The task: among 15 crystals that contain silver, find one with a formation energy of -1.26 eV/atom, within 0.06 eV/atom. Each candidate is calculated in turn with r2SCAN in the unnamed plane-wave code. The mean nearest-neighbour distance of every candidate is known from earlier calculations. Here they are.

```
candidate,structure,mean nearest-neighbour distance (Å)
Ta3Ag,Cu3Au type,2.93
AlGaAg2O4,P-3m1,1.99
LiY6Ag,P-6m2,3.34
AlAgHg2Se4,I-42m,2.50
AgAu2Pt3,C2,2.79
Cu2Ag10Sn3Sb,Pm,2.87
Ga2InAg3S6,C2/m,2.39
NiCuAg4Sb2,Pmm2,2.79
LiCdAgSiS4,I-4,2.28
MnInAgPd,F-43m,2.81
Cd2AgCCl,Imma,2.44
LiZrNbAg,Pmm2,2.68
CuAg3Au2Sn2,Pm,2.85
Ag2PbO2,I4_1/amd,2.17
InAg5,R32,2.92
```

The choice is guided by earlier results. In crystals that contain silver, a larger mean nearest-neighbour distance mostly comes with a higher formation energy.

1. Candidate one is NiCuAg4Sb2. Its calculated formation energy is 0.14 eV/atom.
2. Above target, so the search turns to a smaller mean nearest-neighbour distance. AlGaAg2O4 has 1.99 Å and gives -1.80 eV/atom.
3. Linear estimate: mean nearest-neighbour distance near 2.21 Å. Of the remaining crystals, Ag2PbO2 is closest (2.17 Å). The calculation gives -0.46 eV/atom.

The search ends here without a match. From the results so far and the rule behind the search, the wanted crystal should have a mean nearest-neighbour distance between 1.99 Å and 2.17 Å. None of the untried candidates falls in that range. The closest result came from AlGaAg2O4, at -1.80 eV/atom.